For Ca2Mg2ScHfGe4 (Amm2), the question is which biaxial strain in the (001) plane gives a volume per atom of 21.07 Å³, to within 0.05 Å³. It is answered with PBEsol calculations in GPAW. Calculations are restricted to -1.6, -0.8, 0, +0.8 and +1.6 %, with no values in between.

The search starts at 0 %, which gives 20.64 Å³. The value so far is too low. Since stretching a crystal usually gives it more volume, the next setting is +0.8 %, which gives 20.90 Å³. A linear estimate from the last two runs puts the target near +1.32 %. The closest setting available, +1.6 %, gives 21.16 Å³. No setting meets the target. +0.8 % and +1.6 % are neighbours, and 21.07 Å³ lies between their results, but neither is within the tolerance. The closest is +1.6 %, at 21.16 Å³. A straight line between the two reaches 21.07 Å³ at about +1.32 %.